This search concerns Mg (hcp) and its volume per atom. The target is 23.43 Å³, with a tolerance of 0.05 Å³. The setting to vary is the biaxial strain in the (0001) plane, and the runs use EAM in LAMMPS 22 Jul 2025. The only settings that can be computed are 0, +1, +2 and +3 %.

We begin with a run at 0 %. This gives 22.78 Å³. The current value is too low. From physics, stretching a crystal usually gives it more volume. The search therefore moves to +2 %. This run gives 23.45 Å³. That meets the target of 23.43 Å³. No further runs are needed.